Searching crystals that contain calcium for a given isotopically pure lattice thermal conductivity at 300 K

Task: among 9 crystals that contain calcium, identify one whose isotopically pure lattice thermal conductivity at 300 K is 6.0 W/(m K) to within 0.5 W/(m K). The isotopically pure lattice thermal conductivity at 300 K is obtained with PET-OMAD-S calculations in UPET 0.3.1, one crystal at a time.

Earlier calculations give the Debye temperature of each candidate, listed below.

```
candidate  structure  elastic Debye temperature (K)
Ca2MgTe3       P-3m1                         259.27
CaMgO2          R-3m                         717.75
Ca2MgS3        P-3m1                         468.02
CaZn2As2       P-3m1                         315.21
CaS        rock salt                         453.19
CaCdF4        P4/mmm                         376.90
Ca2MgSe3       P-3m1                         332.90
CaZn2P2        P-3m1                         407.18
CaWO4         I4_1/a                         305.35
```

For crystals that contain calcium, earlier results show the isotopically pure lattice thermal conductivity at 300 K is mostly higher where the Debye temperature is higher. That points the way. Starting with Ca2MgS3, the calculated isotopically pure lattice thermal conductivity at 300 K is 10.9 W/(m K). The result is too high, so a crystal with a lower Debye temperature comes next: CaCdF4, with a Debye temperature of 376.90 K. It gives 3.6 W/(m K). From the last two results, a straight line places the target at about 406.86 K in Debye temperature. We take CaZn2P2 (407.18 K) and obtain 5.8 W/(m K). That matches the target within the tolerance, and the search is complete after three runs.